Find, among 15 crystals that contain selenium, one with a band gap of 1.258 eV within 0.070 eV. Each candidate is calculated in turn with revPBE in Quantum ESPRESSO 7.5. Structures: relaxed with PBEsol before the calculations reported here.

The candidates, with their known mean atomic mass:

```
candidate     structure  mean atomic mass (u)
VMoSe5             I4mm                    77
Pb2TeSe            R-3m                   155
MgCd4Te3Se2       I-4m2                   101
Ba2NiWSe6         Fm-3m                    99
TlAgSe2            P3m1                   118
SnTeSe               Cm                   108
SrLi2TaNbSe7       Cmmm                    77
HgSnTeSe           Pmm2                   131
Pb3SeS2          I4/mmm                   127
ZnCd2SeS2          Imm2                    72
ZrSe2              Pbcn                    83
MgCdSeS            P3m1                    62
ZnHgSe2            P3m1                   106
Zn6TeSe5           P3m1                    76
SiSnSe2S2            P1                    61
```

For crystals that contain selenium, earlier results show that those with a higher mean atomic mass mostly have a smaller band gap, so the choice follows mean atomic mass.

We start with ZrSe2: 0.162 eV. This is too low, so a crystal with a lower mean atomic mass comes next: MgCdSeS, with a mean atomic mass of 62 u. It gives 1.876 eV. The last two results, on a straight line, meet the target at a mean atomic mass of about 70 u. Nearest among those left: ZnCd2SeS2, 72 u, giving 1.264 eV. The search ends here: this crystal is the one sought, after three runs.